For LaScTa2O8 (Cm), we search for the strain along [001] under uniaxial stress that gives a band gap of 3.312 eV within 0.005 eV, calculating each setting with PBEsol in GPAW. Keep in mind that calculations are available only at -1.5, -0.75, 0, +0.75 and +1.5 %, so the answer has to be one of these settings.

Starting at 0 %, we find 3.336 eV.

This is too high, and one run does not tell us which way to go. A second run at −1.5 % gives 3.284 eV.

A straight line through the last two runs reaches the target at about −0.69 %. The nearest available setting is −0.75 %, which gives 3.312 eV.

The target is met within the tolerance, and the search is complete.